Share of In replaced by Al and the shear modulus of ScIn2N3 (Cc)

MACE-MPA-0 calculations in MACE locate the share of In replaced by Al that gives ScIn2N3 (Cc) a shear modulus of 53.52 GPa, within 1.00 GPa. The available runs cover 0, 25, 50, 75 and 100 % and no settings in between.

We start at 25 % and obtain 50.30 GPa.

That lies below the target. One run cannot show which way to move, so the next run goes to 75 % and gives 63.89 GPa.

Since the results at 25 % and 75 % bracket the target, we try 50 %, which lies in between, and get 53.32 GPa.

This is close enough to 53.52 GPa to meet the tolerance, so no further runs follow.